For Zn2CdHgS4 (P3m1), we search for the biaxial strain in the (0001) plane that gives a density of 5.112 g/cm³ within 0.010 g/cm³. The runs use PBE in GPAW 26.7.0. Calculations are available only at -3, -2, -1 and 0 %.

The search begins at −1 %, with a result of 5.186 g/cm³. So far the value is too high. The next setting is 0 %, chosen because stretching a crystal usually lowers its density. It gives 5.118 g/cm³. The target is reached within the tolerance. In total, two runs were made.